The question is which of 9 sheets that contain titanium has a density of states near the Fermi level of 0.543 states/eV per atom, within 0.009 states/eV per atom. I calculated the density of states near the Fermi level for one candidate at a time, with rev-vdW-DF2 in Quantum ESPRESSO.

From earlier calculations we have the mean nearest-neighbour distance for each candidate:

```
candidate,form,mean nearest-neighbour distance (Å)
TiPbSe3,single layer,2.664
TiMoTe4,single layer,2.752
TiTe2,2 layers,2.768
TiSe2,single layer,2.554
Zr2TiWSe8,2 layers,2.590
TiPbTe3,single layer,2.877
Ti3Te2Se4,single layer,2.600
Ti2PTe2,2 layers,2.598
HfTiTe2Se2,single layer,2.658
```

For sheets that contain titanium, earlier results link the two properties. Those with a larger mean nearest-neighbour distance mostly have a higher density of states near the Fermi level. I picked candidates on that basis.

I started with TiPbSe3, which gives 0.388 states/eV per atom. That is too low. So the next candidate has a larger mean nearest-neighbour distance: TiTe2, at 2.768 Å. It gives 0.467 states/eV per atom. The last two results, on a straight line, reach the target at a mean nearest-neighbour distance near 2.868 Å. Among the candidates left, TiPbTe3 is nearest with 2.877 Å. It comes out at 0.551 states/eV per atom. That settles it, after three runs in total.